It is asked at which share of S replaced by Se the band gap of MgHgS2 (P-4m2) reaches 0.912 eV, within 0.030 eV. The question is answered by calculations with PBEsol+D3(BJ) in SIESTA. The settings open to calculation are restricted to 0, 25, 75 and 100 %.

A first calculation is made at 0 %, giving 1.356 eV.

The first run was made at the outermost setting available, and the value it gave lies above the target. Only settings on one side therefore remain, and the next run is made at 25 %, which gives 1.165 eV.

From a straight line through the two most recent results, the target is expected at about 58 %. At 75 %, the closest setting available, 0.909 eV is obtained.

The deviation from the target of 0.912 eV is within the tolerance, so the search stops here, after three runs in all.

The complete set of runs discussed above is given in the table that follows, arranged in the order of execution.

```
share replaced (%)	band gap (eV)
0	1.356
25	1.165
75	0.909
```